Which of 8 crystals of three elements has a maximum zone-centre phonon frequency without LO shift of 936 cm⁻¹ (tolerance 20 cm⁻¹)? Candidates are evaluated sequentially with r2SCAN+D4 in the unnamed plane-wave code.

The following table lists the known mean atomic mass of each candidate.

| candidate | structure | mean atomic mass (u) |
|---|---|---|
| CdHgS2 | R3m | 94.3 |
| MgBe2As2 | P-3m1 | 38.4 |
| Al2AsP | R3m | 40.0 |
| MgSiO3 | Cmcm | 20.1 |
| In2AsP | I-42d | 83.9 |
| GaAlN2 | P3m1 | 31.2 |
| CsS2O6 | R-3m | 32.6 |
| Li4AsH | I4_1/a | 17.3 |

The selection is guided by earlier results for crystals of three elements: in these, the maximum zone-centre phonon frequency without LO shift mostly falls as the mean atomic mass rises.

The search starts with CdHgS2: 295 cm⁻¹. The last value lies below the target. Moving to a lower mean atomic mass, MgSiO3 (20.1 u) is calculated, and 835 cm⁻¹ is obtained. The result is too low. Next is a crystal with a lower mean atomic mass: Li4AsH, with 17.3 u. It gives 927 cm⁻¹. As this result lies within tolerance of the target value, this crystal is the one sought.